## Finding the biaxial strain in the (0001) plane that gives Sc6InN7 (R-3m) a target density

The target here is a density of 4.78 g/cm³ for Sc6InN7 (R-3m), accepted within 0.02 g/cm³. Runs at different values of the biaxial strain in the (0001) plane are calculated with PET-MAD-S 1.6 in UPET until one meets it. Calculations are possible at 0, +1.5, +3 and +4.5 %. Settings in between these values are not covered.

Starting at 0 %, the calculation returns 5.01 g/cm³. So far the value is too high. It is known that stretching a crystal usually lowers its density, and this points to +1.5 % as the next setting. The run there returns 4.89 g/cm³. A linear estimate from the last two results places the target near +2.9 %. The next run is therefore at +3 %, the closest setting available, and it gives 4.78 g/cm³. With this result inside the tolerance, the workflow stops, having used three runs in total.